This search looks for a crystal among 13 crystals of two elements whose Young's modulus comes to 70.19 GPa, to within 10.00 GPa. Each is calculated in turn with PBE in the unnamed plane-wave code. Earlier calculations supply mean nearest-neighbour distance for all candidates, listed below.

| candidate | mean nearest-neighbour distance (Å) |
|---|---|
| WSi2 (P6_422) | 2.579 |
| WSn2 (P6_422) | 2.924 |
| InW3 (Fm-3m) | 2.813 |
| SnO2 (P4_2/mnm) | 2.089 |
| RuP2 (Pnnm) | 2.286 |
| TiC (rock salt) | 2.166 |
| TaSi2 (P6_422) | 2.583 |
| MnSi2 (I4/mcm) | 2.410 |
| SiC (R3m) | 1.895 |
| SnSb (rock salt) | 3.095 |
| NbAs (WC type) | 2.636 |
| TiO2 (C2/m) | 1.861 |
| CaEu (WC type) | 3.885 |

Earlier results for crystals of two elements show that a larger mean nearest-neighbour distance mostly comes with a lower Young's modulus. This guides the choice of candidate.

1. Run 1, MnSi2: 284.85 GPa.
2. Result too high. Next candidate SnSb, mean nearest-neighbour distance 3.095 Å, larger than before. Result 65.48 GPa.

The result is close enough to 70.19 GPa, so this crystal is the one. Search finished.